Selecting one of the crystals that contain scandium by its effective electron mass

The search looks among 13 crystals that contain scandium for one with an effective electron mass of 0.334 mₑ, to within 0.030 mₑ. Candidates are calculated one after the other with PBEsol in VASP. The following values of band gap come from earlier calculations on the candidates.

| candidate | structure | band gap (eV) |
|---|---|---|
| ScZr2AuO6 | Pmm2 | 1.453 |
| LaScHf2O7 | C2/c | 4.118 |
| YScSi3N4O3 | Cmm2 | 2.454 |
| ScInN2 | Amm2 | 0.734 |
| Sc4AlGa2InN8 | Cm | 0.821 |
| Sc2GaIn2N5 | Imm2 | 1.060 |
| LaYSc2O6 | I-42m | 3.234 |
| Y2ScAlN4 | Cmmm | 0.303 |
| LaSc3Bi2O9 | Cm | 2.279 |
| Sc2Al2GaInN6 | Cm | 2.273 |
| ScAuSi | half-Heusler | 0.395 |
| La2ScAlO6 | Fm-3m | 3.151 |
| Lu2ScAlO6 | R-3 | 4.183 |

For crystals that contain scandium, earlier results suggest that the effective electron mass is mostly larger where the band gap is larger. The choice of candidates follows this trend.

First, Lu2ScAlO6 is calculated. Its effective electron mass is 0.534 mₑ. That is too high, so a crystal with a smaller band gap comes next: LaYSc2O6, whose band gap is 3.234 eV. It gives 0.982 mₑ. The result for LaYSc2O6 moved away from the target, against the rule of thumb, so the band gap is not all that counts. The search continues. Since the value is too high, the search turns to a smaller band gap, choosing Y2ScAlN4 (0.303 eV). It gives 0.181 mₑ. A straight line through the last two results puts the target at a band gap of about 0.863 eV. Among the crystals left, Sc4AlGa2InN8 comes nearest, at 0.821 eV, and gives 0.405 mₑ. Joining the last two results with a straight line points to a band gap of roughly 0.657 eV. Of those left, ScInN2, at 0.734 eV, is nearest. It gives 0.345 mₑ. That matches the target of 0.334 mₑ, and the search stops with this crystal.